This search goes through 12 crystals of space group C2 that contain oxygen one at a time, calculating the density with MACE-MPA-0 in MACE, until one reaches 4.4 g/cm³ within 0.1 g/cm³.

For all candidates the mean atomic mass is already available:

```
candidate     mean atomic mass (u)
Si3GeO8                       23.7
K2TaNbO6                      44.8
Sc4Se2SO3                     41.8
SiC3O8                        16.0
Si4Ge3CO16                    24.9
AuB3O6                        32.5
HfTi2O6                       41.1
YScTa2O8                      52.0
Si4GeSn2CO16                  28.8
SiGeS2O2                      32.8
SrCdAg4O4                     69.6
Li4Hf2WMoO12                  42.8
```

Earlier results for crystals of space group C2 that contain oxygen suggest that the density is mostly higher where the mean atomic mass is higher, and the search uses this as a guide.

First up is Sc4Se2SO3: its density comes out at 4.1 g/cm³. The result is below the target, so we moved to K2TaNbO6, whose mean atomic mass is higher at 44.8 u. It gives 4.5 g/cm³. That identifies the crystal sought, and no further candidates are needed.